# Search over share of Sr replaced by Ca for a target lattice parameter a in Sr2LiPt (Cm)

The question for this part of the work was at what share of Sr replaced by Ca the lattice parameter a of Sr2LiPt (Cm) comes to 7.6753 Å, within 0.0100 Å. We answered it with PET-OMat-S calculations in UPET 0.3.1. The calculations could only be carried out at 0, 33.3, 50, 83.3 and 100 %, so the answer has to be read from these settings.

At 33.3 %, the first calculation returned 7.5931 Å.

That was lower than wanted, but one run could not show which way to go, so we probed at 0 % as well and found 7.6764 Å.

Since this is within the tolerance, the search was complete.